# Which of the crystals that contain copper has the mean nearest-neighbour distance I need

The question is which of 9 crystals that contain copper has a mean nearest-neighbour distance of 2.4093 Å, within 0.0100 Å. I calculated candidates one at a time using PET-MAD-S 1.6 in UPET 0.3.1.

Known mean atomic mass of the candidates:

\begin{tabular}{lrr}
\hline
candidate & structure & mean atomic mass (u) \\
\hline
Cu4SnAs4 & P-43m & 74.73 \\
In2Cu & C2/m & 97.73 \\
GaCuTeS & Pmm2 & 73.23 \\
AlCuSn2P4 & I-4 & 56.48 \\
AlCuO2 & R-3m & 30.63 \\
CuSn2 & Cmmm & 100.32 \\
ZnCu2SnSeS3 & P1 & 60.79 \\
Ga2Cu2Te3S & C2 & 85.17 \\
CuAg2AsSe4 & Ama2 & 83.76 \\
\hline
\end{tabular}

Earlier results for crystals that contain copper show that those with a higher mean atomic mass mostly have a larger mean nearest-neighbour distance. I used this to guide the choice. First candidate: In2Cu, with 2.6775 Å. To bring the value down I chose GaCuTeS, with a lower mean atomic mass (73.23 u). It gives 2.3887 Å. A straight line through the last two results puts the target at a mean atomic mass of about 74.98 u. The nearest candidate left is Cu4SnAs4 (74.73 u), and it gives 2.4032 Å. This is the crystal I was looking for, so the search ends here.